Matching a wanted band gap across crystals that contain sulfur

Which of 10 crystals that contain sulfur reaches a band gap of 0.569 eV, within 0.050 eV? To answer this, the band gap is computed with PBEsol+D3(BJ) in GPAW for one candidate at a time. The table below gives the mean atomic mass of each candidate, which is available before the search begins.

```
candidate          mean atomic mass (u)
ZnPbS2 (R-3m)                        84
GaS (P6_3/mmc)                       51
ZnS (zinc blende)                    49
NaLiS2 (P6_3/mmc)                    24
ZnCdSeS (Pmm2)                       72
MgPbS2 (R-3m)                        74
Ga8Se5S3 (P3m1)                      66
CdPbS2 (R-3m)                        96
HgPbS2 (R-3m)                       118
ZnHgS2 (R3m)                         83
```

Since, among crystals that contain sulfur, the band gap has mostly been smaller where the mean atomic mass is higher, the workflow takes this into account when choosing the next candidate.

The first candidate is Ga8Se5S3, whose band gap comes out as 0.942 eV. Since the result lies above the target, a crystal with a higher mean atomic mass is taken next: ZnHgS2, at 83 u, which gives 0.443 eV. This is too low, so the next candidate should have a lower mean atomic mass. The choice is MgPbS2, whose mean atomic mass is 74 u, and it gives 0.544 eV. Since the result lies within the tolerance around the target of 0.569 eV, this crystal is the one sought, and the search is complete.